The question here is which share of Ca replaced by Sr brings the bulk modulus of Ca3SbN (Pm-3m) to 50.53 GPa within 0.50 GPa, and we address it with PET-OMAD-S in UPET 0.3.1. Runs were possible at 0, 33.3, 66.7 and 100 % and at no other settings, which limits the question to these points.

Starting at 66.7 %, the calculation returns 52.58 GPa.

The result lies above the target, and with only one run the direction is unknown, so a second run follows at 0 %, giving 60.27 GPa.

A linear estimate from the last two runs points to about 84 %, so we run at 100 %, the closest available setting, and obtain 50.34 GPa.

This meets the target of 50.53 GPa within the tolerance, and the search stops.